### Searching crystals that contain bismuth for a given band gap

Problem: from 14 crystals that contain bismuth, find a crystal with a band gap of 0.315 eV (tolerance 0.030 eV). The band gap is computed with rev-vdW-DF2 in Quantum ESPRESSO 7.5 for one candidate at a time.

Earlier calculations give the following values of formation energy for the candidates.

\begin{tabular}{lr}
\hline
candidate & formation energy (eV/atom) \\
\hline
Bi6Te3Se2S4 (Cm) & -0.3217 \\
GeSnBi2Te5 (R3m) & -0.1956 \\
AuBiNCl (R3m) & 0.3566 \\
GeBiSbTe4 (P2/m) & -0.1512 \\
CdSnBiSb (Pmm2) & 0.0491 \\
GaGe2BiTe5 (R3m) & -0.1388 \\
SiGeBi2Te6 (P31m) & -0.1629 \\
BiTeCl (P6\_3mc) & -0.6571 \\
In3Ge2BiTe8 (Pm) & -0.2009 \\
Sr2Bi2Se5 (P-3m1) & -1.1426 \\
PbBi4Te7 (P-3m1) & -0.2663 \\
PbBi2Te4 (R-3m) & -0.2757 \\
GaGeBiTe4 (R3m) & -0.1505 \\
Ge2Bi3SbTe8 (Cm) & -0.1490 \\
\hline
\end{tabular}

For crystals that contain bismuth, earlier results suggest that a higher formation energy usually comes with a smaller band gap, so the choice follows that trend. The search begins with SiGeBi2Te6, and the result is 0.435 eV. This is too high, so a crystal with a higher formation energy is taken next: GaGe2BiTe5, with -0.1388 eV/atom. It gives 0.000 eV. The last value is too low. Choosing a lower formation energy leads to GeBiSbTe4, with a formation energy of -0.1512 eV/atom, which gives 0.378 eV. Since the value exceeds the target, we turn to a crystal with a higher formation energy, Ge2Bi3SbTe8 (-0.1490 eV/atom). Its result is 0.307 eV. With a result this close to 0.315 eV, this crystal is the one looked for, and the search is complete.